Which of 14 single layers has an electron affinity of 5.8 eV, within 0.1 eV? We calculate the electron affinity for one candidate at a time, using WC in SIESTA. We already have the band gap for each candidate from earlier calculations. Here they are.

```
candidate,band gap (eV)
NbReWS6,1.374
ZnCl2,4.972
PtS2,1.795
GeBiSbTe4,0.893
Sb2Se3,0.602
MnCl2,1.717
GeSe,1.045
SnO,2.965
CdCl2,4.227
CdBi2Te4,0.854
PtSnS4,1.200
MnBi2Te4,0.878
TiSn2S6,0.479
MgO,3.410
```

Earlier results for single layers show a trend. Those with a larger band gap mostly have a smaller electron affinity. I used this to choose the next candidate. The first candidate is CdBi2Te4. Its electron affinity comes out as 4.4 eV. That value is too low. We move to a smaller band gap and take TiSn2S6, whose band gap is 0.479 eV. The result is 5.8 eV. This is within the tolerance of the target. So this is the crystal we were looking for.